# Selecting among crystals that contain calcium by maximum zone-centre phonon frequency without LO shift

This search covered 14 crystals that contain calcium and sought a maximum zone-centre phonon frequency without LO shift of 472 cm⁻¹, within 20 cm⁻¹. Each candidate was calculated individually with MACE-MPA-0 using MACE. The following table lists the candidates together with their bulk modulus, taken from earlier calculations.

| candidate | structure | bulk modulus (GPa) |
|---|---|---|
| Ca2MgOsO6 | Fm-3m | 131.6 |
| Ca2TaAlO6 | P4/mmm | 180.3 |
| CaSc2SnO6 | R3 | 145.5 |
| CaBe6CdS8 | P-42m | 71.3 |
| CaLa2HfZn4 | R-3m | 50.3 |
| CaZrPI | R3m | 42.9 |
| Ba4CaO5 | I4/m | 66.0 |
| Ca3BiAs2P | P-6m2 | 36.1 |
| Sr2CaSe3 | P-3m1 | 44.8 |
| CaMnSnO4 | Imma | 120.9 |
| CaZn3O4 | I-42m | 108.4 |
| Ca2ZnO3 | P-3m1 | 123.5 |
| Cs4CaPb3Br12 | Im-3m | 19.9 |
| CaLa2NbO6 | P2_1/c | 127.8 |

Among crystals that contain calcium, a higher bulk modulus had mostly gone with a higher maximum zone-centre phonon frequency without LO shift in earlier results, and this was used to select the next candidate.

First, 225 cm⁻¹ was obtained for Sr2CaSe3.

As the result was too low, CaZn3O4 followed, with a higher bulk modulus of 108.4 GPa. It gave 468 cm⁻¹.

This crystal was therefore identified as the one sought, and the search ended after two runs.